Looking for a crystal with a chosen effective hole mass among crystals of three elements

My aim was to find a crystal among 12 crystals of three elements with an effective hole mass of 0.312 mₑ, allowing a deviation of 0.060 mₑ. Each candidate was calculated separately with rev-vdW-DF2 in VASP.

From earlier calculations, I already knew the band gap of each candidate. These values are listed here:

```
candidate  structure  band gap (eV)
TiSi3C4         P3m1          0.986
YTaO4          P-4m2          2.336
AlIn7Se8          Cm          0.382
MgSn5O6         P4mm          0.689
In4Se3S           Cm          0.298
W4Se5S3           Cm          0.921
Mg2Sb2O5       P-3m1          1.041
GaAlN2          P3m1          2.238
Zn3PbO4          R3m          0.938
BaPbO2          Pma2          1.745
AsSI            Pnma          1.221
Ge3Bi2O9      P6_3/m          2.920
```

My choice was guided by a trend in earlier results for crystals of three elements: those with a larger band gap mostly also have a larger effective hole mass.

I started with Mg2Sb2O5, which gave 1.515 mₑ.

The value was too high. I therefore picked In4Se3S, with a smaller band gap of 0.298 eV, and got 0.118 mₑ.

A straight line through the last two results puts the target at a band gap of about 0.401 eV. Of the candidates left, AlIn7Se8 (0.382 eV) comes nearest, and it gave 0.131 mₑ.

To bring the result up, I went to MgSn5O6, which has a larger band gap (0.689 eV). Its result was 1.343 mₑ.

In the end, the search gave no crystal in the range I needed. My results and the search rule placed the wanted band gap between 0.382 eV and 0.689 eV, and none of the candidates still open to me has a value there. The nearest result I obtained belongs to AlIn7Se8, with 0.131 mₑ.